We want to find the biaxial strain in the (001) plane at which Al2Ga2SiO8 (Cm) has a density of 4.408 g/cm³, give or take 0.007 g/cm³. To do so, we run calculations with r2SCAN in VASP. It helps to keep in mind that the calculations cover just -0.75, 0, +0.75 and +1.5 %, and nothing beyond these settings.

A first calculation at -0.75 % yields 4.505 g/cm³. It is known that stretching a crystal usually lowers its density. Because the result obtained so far is too high, the next run uses 0 %, and it yields 4.459 g/cm³. Following a straight line through the latest two runs leads to roughly +0.83 %. At +0.75 %, the closest setting, the value is 4.413 g/cm³. This is close enough to the target of 4.408 g/cm³, so the search stops after three runs.